**Choice of the share of Sb replaced by As for a given lattice parameter a of AlIn2BSb4 (Pmm2)**

This section finds the share of Sb replaced by As that gives AlIn2BSb4 (Pmm2) a lattice parameter a of 4.177 Å. The tolerance is 0.020 Å. LDA calculations in GPAW are used. The available settings are 0, 12.5, 62.5, 87.5 and 100 %. No other settings can be run.

First run: 87.5 %, giving 3.955 Å. The result falls short of the target. With one point the direction is unknown, so we try 100 %, which gives 3.912 Å. A linear estimate from the last two runs puts the target near 23 %. We run at 12.5 %, the closest setting, and get 4.170 Å. The target is met within the tolerance, and the search is complete.